# The strain along [110] under uniaxial stress required for a chosen band gap in SrLiGaP2 (I-4m2)

Find the strain along [110] under uniaxial stress for which the band gap of SrLiGaP2 (I-4m2) is 0.764 eV, to within 0.006 eV. The band gap comes from PBE calculations in Elk. Before these calculations, the structures had been relaxed with PBEsol. The available settings are -2, -1, 0, +1 and +2 %. There are no runs at any other setting.

The first run is at 0 % and gives 0.750 eV.
-1 % next, since the result is too low and a single run shows no direction. It gives 0.781 eV.
Between -1 % and 0 % there is no further setting, and the target of 0.764 eV lies between their results. Neither is close enough. The nearest is 0 % with 0.750 eV, and a straight line through the two results crosses 0.764 eV at about -0.5 %.